The goal is a crystal with a substitution energy of 0.8 eV, within 0.1 eV, from among 11 chlorine-doped crystals. Each candidate is computed separately using LDA in VASP.

For each candidate, the change in volume per atom is already available from previous calculations.

```
candidate   crystal structure                                                              defect  change in volume (%)
Mg4Se3S                   R3m                                          Cl-doped, cell of 32 atoms                  0.18
MgSiO3                   C2/m                                          Cl-doped, cell of 30 atoms                  6.43
TaNbCN                    R3m                                          Cl-doped, cell of 28 atoms                  3.16
NbCrAlC                P6_3mc                                          Cl-doped, cell of 32 atoms                  2.67
Ba2SrSn3O9              P-3m1                                          Cl-doped, cell of 30 atoms                  5.98
Y4P2S3                  P-6m2                                          Cl-doped, cell of 27 atoms                 -0.44
ZnCdSeS                   R3m                                          Cl-doped, cell of 28 atoms                  1.56
ZnS                       R3m                                          Cl-doped, cell of 24 atoms                  2.37
MgZnCd4Se6                 Pm                                          Cl-doped, cell of 24 atoms                  1.16
Zn2CdSe3                 P3m1                                          Cl-doped, cell of 24 atoms                  0.87
WS2                  P6_3/mmc  Cl-doped, +3% biaxial strain in the (0001) plane, cell of 24 atoms                 -0.13
```

Previous results for chlorine-doped crystals relate the two properties. Those with a larger change in volume per atom mostly have a higher substitution energy, and this directs the choice.

1. The search starts with Cl-doped ZnS, which gives 1.8 eV.
2. Since the value is too high, the search moves to a smaller change in volume per atom. Cl-doped MgZnCd4Se6, with 1.16 %, gives 0.3 eV.
3. A straight line through the last two results puts the target at a change in volume per atom of about 1.56 %. Of the remaining candidates, Cl-doped ZnCdSeS is nearest, with 1.56 %. It gives 0.8 eV.

This crystal fulfils the condition. The search ends after three runs.